Looking among 14 crystals that contain nickel for a formation energy of −0.278 eV/atom within 0.030 eV/atom. Formation energy is calculated for one candidate at a time, with PBE in VASP 6.6.1.

The table gives the mean nearest-neighbour distance of each candidate, taken from earlier calculations.

```
candidate        structure  mean nearest-neighbour distance (Å)
NiCuPt        half-Heusler                               2.4428
Al5Ni3Cu2             C2/m                               2.4329
Ni3Pd                 Pmmm                               2.4949
NiCuAgBi             F-43m                               2.8269
NiPtRu6Si4              Pm                               2.4410
BaInNi2Ge             I4mm                               2.6176
KNiO2                I-42d                               2.0737
Mn2Fe2Ni7Pt5         I-42m                               2.5885
NiIrRu2Si8             R3m                               2.4122
NiAuSb2              P-3m1                               2.6861
Al2Ni7Si2            P-6m2                               2.3459
NiGe             NiAs type                               2.4421
Co3Ni2Si10          I4/mmm                               2.3152
NiS              NiAs type                               2.3768
```

For crystals that contain nickel, earlier results link a larger mean nearest-neighbour distance mostly to a higher formation energy, which guides the next choice.

The first candidate, NiCuPt, gives 0.371 eV/atom. To bring the result down, KNiO2 was tried, having a smaller mean nearest-neighbour distance of 2.0737 Å. It gives −1.054 eV/atom. The last two results, joined by a straight line, reach the target at a mean nearest-neighbour distance of approximately 2.2747 Å. The next candidate is therefore Co3Ni2Si10 (2.3152 Å), giving −0.454 eV/atom. Linear estimate from the last two results: mean nearest-neighbour distance about 2.3860 Å. Closest remaining is NiS, at 2.3768 Å, giving −0.275 eV/atom. −0.275 eV/atom for NiS meets the target of −0.278 eV/atom, after four runs.